## Looking through crystals of space group P3m1 that contain sulfur for a given band gap

The question is which of 12 crystals of space group P3m1 that contain sulfur reaches a band gap of 0.93 eV within 0.06 eV. Each candidate gets its own r2SCAN+D3(BJ) calculation in VASP 6.6.1. The geometries come from an earlier relaxation with PBE+D3(BJ). I already have the mean atomic mass for all candidates, as follows.

\begin{tabular}{lr}
\hline
candidate & mean atomic mass (u) \\
\hline
Ga3InSe3S & 74.1 \\
Al4Se3S & 47.1 \\
SnTeS & 92.8 \\
InAuSeS & 105.7 \\
Sn2Se3S & 84.4 \\
BiSbS2 & 98.7 \\
Sn4Se5S3 & 80.5 \\
In4TeSeS2 & 91.2 \\
Ga3InSe2S2 & 68.3 \\
In4Se3S & 91.0 \\
Sn4Te3SeS4 & 88.7 \\
Zn3Cu3S5O & 46.9 \\
\hline
\end{tabular}

In earlier results for crystals of space group P3m1 that contain sulfur, the mean atomic mass and the band gap mostly move in opposite directions, with a higher mean atomic mass usually meaning a smaller band gap. This guides my choice.

The first candidate is Sn2Se3S, and its band gap comes out as 0.81 eV.

The value falls short, so the next candidate is Sn4Se5S3, with the lower mean atomic mass of 80.5 u. I get 0.94 eV.

The result is close enough to 0.93 eV, which makes this the crystal I was after.